# Screening of crystals that contain aluminium for a target value of minimum direct gap

For 14 crystals that contain aluminium, the task is to find one whose minimum direct gap equals 1.475 eV within 0.200 eV, by calculating the minimum direct gap of single candidates in GPAW 26.7.0 with r2SCAN.

The following values of formation energy were taken from earlier calculations on the candidates.

```json
[
  {"candidate": "AlAgW2O8 (P2/c)", "formation energy (eV/atom)": -2.25},
  {"candidate": "Al3InSe6 (Cm)", "formation energy (eV/atom)": -0.86},
  {"candidate": "AlB2PN2 (I-4m2)", "formation energy (eV/atom)": -0.68},
  {"candidate": "YAlO3 (cubic perovskite)", "formation energy (eV/atom)": -3.50},
  {"candidate": "Al4Sb2AsP (Cm)", "formation energy (eV/atom)": -0.42},
  {"candidate": "AlPO4 (P3_121)", "formation energy (eV/atom)": -2.79},
  {"candidate": "LaLuScAlO6 (R3)", "formation energy (eV/atom)": -3.51},
  {"candidate": "YScAlN3 (Cm)", "formation energy (eV/atom)": -1.67},
  {"candidate": "AlGaSbP (P3m1)", "formation energy (eV/atom)": -0.31},
  {"candidate": "Al2Ge2O7 (C2/c)", "formation energy (eV/atom)": -2.44},
  {"candidate": "SrZrAl2O6 (I-42m)", "formation energy (eV/atom)": -3.28},
  {"candidate": "TaNbAl2O8 (P2)", "formation energy (eV/atom)": -3.13},
  {"candidate": "AlGa4Sb5 (Imm2)", "formation energy (eV/atom)": -0.25},
  {"candidate": "Al2SiO5 (Cmcm)", "formation energy (eV/atom)": -3.04}
]
```

The choice of candidates is guided by earlier results for crystals that contain aluminium, in which a higher formation energy mostly goes with a smaller minimum direct gap. A first calculation for Al2SiO5 gave a minimum direct gap of 6.649 eV. As the last result is too high, AlGa4Sb5, with a higher formation energy (-0.25 eV/atom), was calculated next and gave 0.708 eV. A straight line through the last two results put the target at a formation energy of about -0.61 eV/atom. Of the remaining candidates, AlB2PN2 came nearest (-0.68 eV/atom) and gave 1.582 eV. This crystal reproduces 1.475 eV within the tolerance and is therefore the one that was looked for.